### Locating the share of Ti replaced by Hf at which La2Ti2O7 (Fd-3m) reaches a target band gap

At which share of Ti replaced by Hf does the band gap of La2Ti2O7 (Fd-3m) reach 3.086 eV, within 0.040 eV? This is answered with PBE calculations in Quantum ESPRESSO. The available settings are limited to 0, 25, 50, 75 and 100 %.

At 75 % the result is 3.264 eV. Above target, direction not yet known. A second run at 25 % yields 2.959 eV.

A straight line through the last two runs reaches the target at about 46 %. The nearest available setting, 50 %, gives 3.067 eV. The target was 3.086 eV. This result is within tolerance, and the search stops here.